Finding a wanted maximum zone-centre phonon frequency without LO shift within crystals of space group P2_1/m

The aim was to find which of 11 crystals of space group P2_1/m had a maximum zone-centre phonon frequency without LO shift of 785.8 cm⁻¹, within 20.0 cm⁻¹. The maximum zone-centre phonon frequency without LO shift was calculated for one candidate at a time with SevenNet-l3i5 in SevenNet.

For reference, the candidates' mean nearest-neighbour distances from earlier calculations were as follows.

\begin{tabular}{lr}
\hline
candidate & mean nearest-neighbour distance (Å) \\
\hline
VCo2PdSi2 & 2.342 \\
NiPtSiGe & 2.373 \\
PdPtSi2 & 2.444 \\
GeSn2N4 & 1.946 \\
BaTeCNCl & 2.091 \\
TaNb3N4 & 2.145 \\
Pt2SiGe & 2.471 \\
Ni3Pd & 2.487 \\
PtIrSi2 & 2.407 \\
ZrGeO4 & 1.855 \\
SiGeSnN4 & 1.823 \\
\hline
\end{tabular}

Earlier results for crystals of space group P2_1/m showed that those with a larger mean nearest-neighbour distance mostly had a lower maximum zone-centre phonon frequency without LO shift. This trend guided the choice of candidates. Candidate 1, Ni3Pd, gave a maximum zone-centre phonon frequency without LO shift of 257.3 cm⁻¹. Since the value fell short of the target, TaNb3N4 was chosen for its smaller mean nearest-neighbour distance of 2.145 Å. Its result was 575.0 cm⁻¹. A straight line through the two latest results set the target near a mean nearest-neighbour distance of 1.918 Å, so GeSn2N4, at 1.946 Å, was calculated next. It gave 784.0 cm⁻¹. This crystal met the target, so the search stopped here.